Among 11 germanium-doped crystals that contain arsenic, the task is to identify a crystal whose substitution energy equals 1.7 eV within 0.1 eV. Each candidate in turn is calculated with PBE in GPAW 26.7.0.

Earlier calculations give the distance to the site's neighbours for each candidate, as shown in the following table.

| candidate | crystal structure | defect | mean distance to neighbours (Å) |
|---|---|---|---|
| Ga2SbAs | Pmm2 | Ge-doped, cell of 24 atoms | 2.490 |
| AlAs | zinc blende | Ge-doped, cell of 54 atoms | 2.475 |
| Al5GaAs6 | Cm | Ge-doped, cell of 36 atoms | 2.468 |
| Al3SbAs2 | I-4m2 | Ge-doped, cell of 30 atoms | 2.486 |
| GaInAs2 | R3m | Ge-doped, cell of 28 atoms | 2.521 |
| AlGaSbAs | R3m | Ge-doped, cell of 28 atoms | 2.668 |
| La6GaAs | P4/mmm | Ge-doped, cell of 32 atoms | 3.458 |
| B6As | R-3m | Ge-doped, cell of 28 atoms | 2.121 |
| Al4SbAsP2 | P-42m | Ge-doped, cell of 32 atoms | 2.499 |
| Hf3As2S3 | P-62m | Ge-doped, cell of 24 atoms | 2.891 |
| NbSiAs | P4/nmm | Ge-doped, cell of 24 atoms | 2.609 |

Earlier results suggest a useful rule for germanium-doped crystals that contain arsenic: where the distance to the site's neighbours is larger, the substitution energy is mostly lower. The search followed this rule in choosing candidates.

Starting with Ge-doped NbSiAs, the calculated substitution energy is 0.5 eV. With the result too low, Ge-doped B6As is chosen next for its smaller distance to the site's neighbours of 2.121 Å. It gives 3.0 eV. A linear estimate from the two most recent results places the target near a distance to the site's neighbours of 2.375 Å. Among the crystals left, Ge-doped Al5GaAs6, with 2.468 Å, is closest and yields 1.7 eV. The result agrees with the target of 1.7 eV within the tolerance, and the search among the crystals ends here.